We searched for the strain along [001] under uniaxial stress that brought the transverse strain of Nb3Sb (Pm-3n) to 0.213 %, within 0.040 %, using PBE calculations in GPAW 26.7.0. Runs were limited to -1.6, -0.8, +0.8 and +1.6 %, and the answer was sought among these settings only.

A first run was made at +0.8 %. It gave -0.190 %. So far the value had been too low. It is established that a crystal that is stretched in one direction usually shrinks across it, so -0.8 % was chosen for the next run, and it gave 0.194 %. This was within the tolerance, and the search ended there.